Calculations with r2SCAN in VASP 6.6.1 were used to find the strain along [0001] under uniaxial stress at which AuPt (WC type) attains a uniaxial stress of 1.71 GPa, within 0.20 GPa. Calculations can be performed only at the following settings: -1, -0.5, +0.5 and +1 %.

A first run was made at −0.5 % and gave −0.89 GPa. Because more stretching needs more tensile stress, a value that is too low indicates on which side the next setting should lie. Accordingly, +1 % was tried, with a result of 1.67 GPa. As this falls within the tolerance, no further settings were examined.